The workflow varies the biaxial strain in the (001) plane for KNiPS4 (P4_2/mnm). It stops when the calculated mean nearest-neighbour distance is within 0.001 Å of 2.275 Å. All runs use PET-OMat-S in UPET. Calculations are restricted to the settings 0, +1, +2 and +3 %.

A first calculation is made at +2 %. It returns 2.279 Å. The current value is too high. It is known that stretching a crystal usually moves its atoms apart. The search therefore moves to 0 %, which gives 2.270 Å. The linear estimate through the two latest points is +1.1 %. Rounded to an available setting, this is +1 %. The calculation there gives 2.275 Å. This value lies within the tolerance. The search is complete after three runs.